Our aim was to tune the biaxial strain in the (110) plane until the strain normal to the plane of AlRu (CsCl type) came within 0.10 % of −0.52 %. All runs were done in VASP 6.6.1 with LDA. Our choice was restricted to the settings we could actually run, which were -1.6, -0.8, +0.8 and +1.6 %.

The run at −1.6 % comes out at 1.18 %. So far the value is too high. We know that a crystal that is stretched in a plane usually gets thinner across it, so the next step was +0.8 %, which gave −0.57 %.

This meets the target of −0.52 % within the tolerance, which ends the search. If we interpolate between our runs, the value would be exactly −0.52 % at roughly +0.731 %.